At what biaxial strain in the (0001) plane does the minimum direct gap of GaN (wurtzite) reach 2.35 eV, within 0.01 eV? To be settled by rSCAN calculations in GPAW. Only -1, -0.5, 0, +0.5 and +1 % can be run, and nothing else is available.

Run 1, at 0 %, gives 2.33 eV. Since the value is too low and one run cannot show the trend, a run at +0.5 % follows. It gives 2.27 eV. Since the last step went away from the target, the next run is at -0.5 %, on the other side. It gives 2.35 eV. This is close enough to 2.35 eV, so the search ends here, after three runs.